## Be12Co (I4/mmm): finding the biaxial strain in the (001) plane that gives a chosen mean nearest-neighbour distance

Which biaxial strain in the (001) plane brings the mean nearest-neighbour distance of Be12Co (I4/mmm) to 2.1000 Å, within 0.0008 Å? Calculations with PBEsol, carried out in VASP, settle this. The available runs are limited to -1.5, -1, -0.5 and 0 %.

The first run, at 0 %, gives 2.1159 Å. The value so far is too high. It is known that stretching a crystal usually moves its atoms apart. The next setting is therefore -0.5 %, on the side this points to. It gives 2.1105 Å.

A straight line through the last two runs reaches the target at about -1.47 %. The nearest available setting is -1.5 %, and it gives 2.1001 Å. With this result the target is met within the tolerance. In total the search took three runs.